We have 8 crystals of space group Cm and want the one whose minimum direct gap is 1.1 eV, give or take 0.1 eV. Using PBE in GPAW 26.7.0, we compute the minimum direct gap candidate by candidate. For the structures, we relied on a prior relaxation with LDA. Here are the candidates with their known mean atomic mass:

| candidate | mean atomic mass (u) |
|---|---|
| ScInN2 | 46.9 |
| Cd4TeSe3 | 101.8 |
| Ga2In4As3P3 | 76.4 |
| ScGaN2 | 35.7 |
| GaAlSb2 | 85.1 |
| ScGa2PO7 | 29.8 |
| Mg2TiSn3O10 | 38.3 |
| ScAlN2 | 25.0 |

For crystals of space group Cm, earlier results suggest a simple rule: a higher mean atomic mass mostly means a smaller minimum direct gap. We follow it here. We begin with Mg2TiSn3O10, which gives 3.0 eV. Above the target, so we choose Ga2In4As3P3, whose mean atomic mass of 76.4 u is higher, and obtain 0.4 eV. That is too low, so next we take a crystal with a lower mean atomic mass: ScInN2, whose mean atomic mass is 46.9 u. It gives 1.5 eV. Let's close this search. Our rule and the runs so far tell us the right crystal should sit between 46.9 u and 76.4 u in mean atomic mass. There is no remaining candidate in that interval. Of everything we computed, ScInN2 came closest, with 1.5 eV.